We seek, among 11 crystals that contain selenium, a crystal with an elastic constant C11 of 76 GPa. A deviation of 3 GPa is accepted. Each candidate is calculated separately with PET-MAD-S 1.6, using UPET. We begin with known results. Earlier calculations provide the volume per atom of each candidate, as listed below.

```
candidate	volume per atom (Å³)
MgCdSe2 (P-4m2)	27.482
GeSnTeSe (R3m)	28.474
Cu5SeS4 (R3m)	17.775
Y2Nb2SeSN4 (P-6m2)	15.295
Zn3Be2SeS4 (I-4m2)	18.025
Ca2CdSe2F2 (P-4m2)	20.049
MgCdSe2 (R-3m)	21.727
Mg3Te2Se (P3m1)	31.125
Zn4Te3Se (R3m)	27.056
Zn3Cd2SeS4 (I-4m2)	22.323
Zn4SeS3 (P3m1)	20.361
```

For crystals that contain selenium, earlier results indicate that the volume per atom and the elastic constant C11 tend to move in opposite directions. This informs which candidate to try.

A first calculation, for MgCdSe2 (R-3m), gives an elastic constant C11 of 115 GPa.

Too high. We move to a larger volume per atom and select Zn4Te3Se, with 27.056 Å³. There the value is 88 GPa.

A straight line through the last two results puts the target at a volume per atom of about 29.424 Å³. Of the remaining candidates, GeSnTeSe comes nearest, at 28.474 Å³. It gives 69 GPa.

Drawing a straight line through the last two points, we expect the target at a volume per atom of roughly 27.952 Å³. We take MgCdSe2 (P-4m2) (27.482 Å³), the nearest remaining. The result is 75 GPa.

The result matches the target of 76 GPa. This crystal is the one sought.